Here the task was to find, among 10 crystals that contain iron, a crystal with a density of 9.118 g/cm³ (tolerance 0.200 g/cm³). We worked through them one by one with EAM calculations in LAMMPS.

For every candidate the mean atomic mass was on hand from the start, listed in the table below.

```
candidate	mean atomic mass (u)
Fe3Pd (P-6m2)	68
FeCo3Pt3Mo (Pmm2)	114
FeCoNi (I4mm)	58
Fe4CoNi5 (P4/mmm)	58
Fe2Co2Ni (C2/m)	58
FeCo6Pt7 (P4/mmm)	127
Fe5Co4Ni (P4/mmm)	57
Fe3Co2 (Fmmm)	57
FePd3 (R-3m)	94
Fe4Pd (R-3m)	66
```

For crystals that contain iron, earlier results suggested that when the mean atomic mass was higher, the density was mostly higher too. That steered the choice.

The first candidate was FeCo6Pt7, and its density came out as 16.358 g/cm³. Since the result was above the target, we moved to a lower mean atomic mass and took FeCoNi (58 u), which gave 8.570 g/cm³. From the last two results, a straight line gave about 63 u as the mean atomic mass to aim for. Among the remaining crystals Fe4Pd was closest, at 66 u, and it gave 8.993 g/cm³. This was the crystal we wanted, so we stopped there.